Using PBE in VASP, we determined the pressure required for the band gap of La2HfPbO6 (R-3) to equal 2.06 eV within 0.03 eV. Runs are available at 0, 2, 4 and 8 GPa and at no other settings.

The first run was performed at 0 GPa and gave 2.57 eV.

An extreme setting was used for the first run, and its value exceeded the target. The remaining candidates therefore all lay to one side of it. Moving to 2 GPa gave 2.45 eV.

A straight line through the last two points reaches the target at about 8.5 GPa. The nearest available setting is 8 GPa, which gave 2.06 eV.

The result is within the tolerance, and no further runs were needed. In total the search took three runs.